The question was what pressure brings the band gap of Ce3ZrO8 (C2/m) to 2.495 eV, give or take 0.010 eV. I searched for the answer with r2SCAN in the unnamed code. The settings available to me are 0, 5, 10 and 20 GPa, and nothing in between.

The first calculation was at 0 GPa. It came out at 2.212 eV. The value from my first run was too low, and that run had used the last setting available in that direction. That left one side only, so I tried 10 GPa and got 2.364 eV. From a linear estimate based on the last two results, the target should lie near 18.6 GPa. I ran the closest available setting, 20 GPa, and got 2.492 eV. This is close enough to 2.495 eV, and the search ended with that run.

Here is the full list of runs, in the order I ran them.

| pressure (GPa) | band gap (eV) |
|---|---|
| 0 | 2.212 |
| 10 | 2.364 |
| 20 | 2.492 |